A target ionisation energy among films with (100) faces

Here we search 10 films with (100) faces for one whose ionisation energy comes to 5.3 eV within 0.1 eV. Calculations with PBE in the unnamed plane-wave code are run for one candidate at a time. For each candidate, the band gap is known from previous calculations. These values are collected here.

```
candidate        crystal structure    film  band gap (eV)
Ta2O5(100)                    Cmmm   5.8 Å            2.3
Ga2TeS2(100)                I4_1md   7.2 Å            2.0
Al2O3(100)                    Pbcn   7.1 Å            4.0
LaClO(100)                  P4/nmm  10.3 Å            4.0
Lu2Si3N4O3(100)            P-42_1m  11.4 Å            1.4
Al3AsN2(100)                  Imm2   4.9 Å            1.0
SrCaTi2O6(100)               I-42m   8.2 Å            2.4
ZnCd4Te5(100)                 Imm2   9.2 Å            1.4
La4S3N2(100)                  Pnnm  10.2 Å            1.1
Ag2S(100)                     Cmcm   9.2 Å            1.8
```

Earlier results for films with (100) faces show that those with a larger band gap mostly have a higher ionisation energy. We used this to guide our choice of candidates.

The calculation for Ta2O5(100), the first candidate, gives 6.1 eV. That lies above the target, so we move to Al3AsN2(100), which has a smaller band gap of 1.0 eV. The calculation gives 5.1 eV. Since we are below the target, we look for a larger band gap. For Lu2Si3N4O3(100) it is 1.4 eV, and the result is 4.7 eV. The result for Lu2Si3N4O3(100) does not fit the rule of thumb, since it lies further from the target than before. More than the band gap must play a part, so we keep searching. We need to bring the value up, so the next crystal should have a larger band gap. We pick Ga2TeS2(100) (2.0 eV) and get 5.3 eV. This is the crystal we were looking for, so the search ends here after four runs.